## Which pressure yields the wanted minimum direct gap in Na3Y3Se5S (Cm)

Which pressure gives Na3Y3Se5S (Cm) a minimum direct gap of 2.224 eV? A deviation of up to 0.007 eV is accepted. The minimum direct gap is calculated with PBEsol in Quantum ESPRESSO. The choice of setting is limited to 0, 1, 2 and 4 GPa.

Start at 0 GPa. This gives 2.264 eV.
The value from the first run is too high. That run used an extreme setting, so every remaining setting lies on one side. We try 1 GPa next and get 2.220 eV.
That is within the tolerance, so no further run is needed. Total: two runs.